Among 9 films with (010) faces that contain carbon, a crystal with a work function of 4.802 eV within 0.060 eV is sought. The work function is calculated for one candidate at a time, with PBEsol in GPAW. Listed below is the mean nearest-neighbour distance of every candidate, as known from earlier calculations.

```
candidate       crystal structure    film  mean nearest-neighbour distance (Å)
Sc3CoC4(010)                 Immm   8.6 Å                                1.808
Si3GeSnC3(010)                 Cm  10.3 Å                                1.958
Ta4WC5(010)                  Immm   6.6 Å                                2.135
TaNb2C3(010)                 Immm   4.4 Å                                2.125
MoSi2C3(010)                 Imm2  14.4 Å                                1.864
CuRuBC(010)                  Amm2   5.3 Å                                1.863
TaNbC2(010)                  C2/m   4.7 Å                                2.161
HfNb2MoC4(010)               C2/m   6.3 Å                                2.091
Si3GeC2(010)                   Cc  10.1 Å                                1.951
```

Among films with (010) faces that contain carbon, a larger mean nearest-neighbour distance has mostly gone with a smaller work function in earlier results. The choice of candidate is guided by this.

The search starts with Ta4WC5(010), which gives 3.637 eV.

With the result too low, MoSi2C3(010) is calculated next, as its mean nearest-neighbour distance of 1.864 Å is smaller. The value obtained is 5.221 eV.

A straight line through the last two results puts the target at a mean nearest-neighbour distance of about 1.936 Å. Of the remaining candidates, Si3GeC2(010) comes nearest (1.951 Å) and gives 4.834 eV.

This result is close enough to 4.802 eV, and the crystal is taken as the one sought. In total, three runs were made.